For LiAlO2 (R-3m) I look for the biaxial strain in the (0001) plane that brings the minimum optical phonon frequency to 245 cm⁻¹, give or take 1 cm⁻¹, using PBE in VASP. The settings available to me are -1, 0, +1 and +2 %, and no others.

Run 1, at 0 %, gives 236 cm⁻¹. Too low. With a single run I cannot tell the direction, so I make a second run at +2 %, which gives 216 cm⁻¹. From a straight line through the last two runs the target should lie at about −0.9 %. At −1 %, the closest I can use, I get 245 cm⁻¹. That is inside the tolerance, and I need no further runs.

I list the runs above again in the table, in the order in which they were made.

```
strain (%)  min. optical phonon at Γ (cm⁻¹)
0                                       236
2                                       216
−1                                      245
```